The task is to find the biaxial strain in the (001) plane at which TiNbCu4 (Amm2) has a volume per atom of 13.36 Å³, within 0.01 Å³. For this, calculations are made with r2SCAN in VASP. Calculations can be run only at the following settings: -1, -0.5, 0, +0.5 and +1 %.

A value of 13.48 Å³ is found in the first run, which is made at 0 %. So far the result is too high. It is known that stretching a crystal usually gives it more volume. Accordingly, -1 % is tried next, and 13.36 Å³ is obtained. The required accuracy has been reached, and the search is finished with two runs.